Target: a band gap of 3.5 eV within 0.1 eV, among 11 crystals that contain hafnium. Each candidate is calculated in turn with LDA in GPAW. Prior structure relaxation: r2SCAN. Each candidate with its mean atomic mass, known beforehand:

```
candidate     structure  mean atomic mass (u)
Ba2SrHfTi2O9       Cmmm                  52.0
KHf2BiO6          I-42m                  70.1
Sr2HfPbO6        P4/mmm                  65.7
HfO2               C2/m                  70.2
HfSi3PbO9         P-6c2                  43.9
ZrHfSnSe6          P3m1                  95.8
Zr3Hf3AlSn          R-3                 119.4
ZrHfAlN3           P3m1                  56.5
Sr2HfTiO6         Fm-3m                  49.8
Hf3C2          P6_3/mmc                 111.9
Zr3Hf3C4           P3m1                  85.7
```

In earlier results for crystals that contain hafnium, mean atomic masses and band gaps mostly move in opposite directions: a higher mean atomic mass usually means a smaller band gap. This guides the choice.

1. Sr2HfTiO6 first. Its band gap comes out as 2.5 eV.
2. Since the target is undershot, the next candidate is HfSi3PbO9, whose mean atomic mass is lower at 43.9 u, and it returns 3.5 eV.

This crystal is the one looked for, and the search ends here.